### Looking through crystals of four elements for a set longitudinal speed of sound

Among 13 crystals of four elements, we look for a longitudinal speed of sound of 4.93 km/s, within 0.10 km/s. Calculations with SevenNet-l3i5 in SevenNet handle one candidate at a time.

The following table lists the known mean atomic mass of each candidate:

| candidate | structure | mean atomic mass (u) |
|---|---|---|
| Hf2SiSnO8 | Imm2 | 52.6 |
| Al2In2As3P | Amm2 | 67.4 |
| In3AgAs2Se2 | P-4m2 | 95.0 |
| MgBePb2As4 | I-4 | 93.4 |
| Ga4SbAsP2 | Pmm2 | 67.2 |
| Ta2WCN2 | P3m1 | 97.6 |
| Zn2GaAgS4 | Pmn2_1 | 54.6 |
| ZrHf3Zn4O12 | R3 | 54.0 |
| ScZrVMn | Pmmm | 60.5 |
| HfTi2SiO8 | Pmmm | 35.9 |
| Mg2ZrHfO6 | P4/mmm | 41.4 |
| Zn2Cd2Se3S | Pm | 78.1 |
| LuScSi2O7 | C2 | 35.3 |

Among crystals of four elements, a higher mean atomic mass usually goes with a lower longitudinal speed of sound. The search uses this as a guide. The first candidate is Hf2SiSnO8. Its longitudinal speed of sound comes out at 6.55 km/s. The result is too high. The next pick is Zn2Cd2Se3S, with a higher mean atomic mass of 78.1 u. It returns 3.83 km/s. The last two results define a straight line. It reaches the target at a mean atomic mass of roughly 67.8 u. Al2In2As3P, at 67.4 u, is the nearest candidate left, and it gives 4.71 km/s. A linear estimate from the last two results points to a mean atomic mass near 64.7 u. The closest remaining candidate is Ga4SbAsP2, with 67.2 u. Its result is 4.64 km/s. The result for Ga4SbAsP2 moved away from the target, against the rule of thumb. So the mean atomic mass is not all that counts. The search goes on. As the result lies below the target, the search continues with ScZrVMn, where the mean atomic mass is lower at 60.5 u, and obtains 4.92 km/s. It lies within the tolerance, so this is the crystal that was sought. The search took five runs.